We have 13 crystals of two elements and want one whose Young's modulus is 207 GPa, give or take 8 GPa. We calculate the Young's modulus for one candidate after another with PET-OMat-S in UPET 0.3.1.

Here is the volume per atom for each candidate, taken from earlier calculations.

| candidate | structure | volume per atom (Å³) |
|---|---|---|
| CoCu7 | Pmmm | 11.678 |
| ZrTa | Cmmm | 20.227 |
| Ga4Ni3 | C2/m | 14.611 |
| TaNb2 | cubic Laves | 18.899 |
| SiC | rock salt | 8.365 |
| GeSe2 | I-42d | 29.986 |
| Li2Al | Cmcm | 16.310 |
| CrNi5 | Cmmm | 10.860 |
| MnFe2 | Cmmm | 11.226 |
| Al5Mo | R32 | 15.424 |
| MgPd3 | Cu3Au type | 15.619 |
| ScN | zinc blende | 14.668 |
| ZnS | P4_2/mnm | 21.249 |

For crystals of two elements, earlier results tell us something useful: when the volume per atom is larger, the Young's modulus is mostly lower. So we let the volume per atom steer the search.

1. We try Li2Al first and find 61 GPa.
2. Too low. We move to a smaller volume per atom and take CrNi5, whose volume per atom is 10.860 Å³. It gives 249 GPa.
3. A straight line through the last two results aims at a volume per atom near 12.078 Å³. So we run CoCu7, whose volume per atom of 11.678 Å³ is the closest left, and get 144 GPa.
4. That is too low, so we pick a crystal with a smaller volume per atom: MnFe2, at 11.226 Å³, which gives 202 GPa.

This crystal meets 207 GPa, and we need to look no further.